The question was at which strain along [001] under uniaxial stress the density of CoNi3Ge4 (Pm) would be 8.39 g/cm³, with a tolerance of 0.01 g/cm³. It was answered by runs with PBEsol in VASP 6.6.1. Calculations could be carried out only at -3, -2, -1 and 0 %.

At −3 %, the starting point, the result was 8.47 g/cm³. It was known that stretching a crystal usually lowers its density. As the value was too high, −2 % was chosen next, and it gave 8.45 g/cm³. The direction was right but the step too short, and a run further on, at 0 %, followed, giving 8.39 g/cm³. The result lay within the tolerance around the target of 8.39 g/cm³, so no further run was made.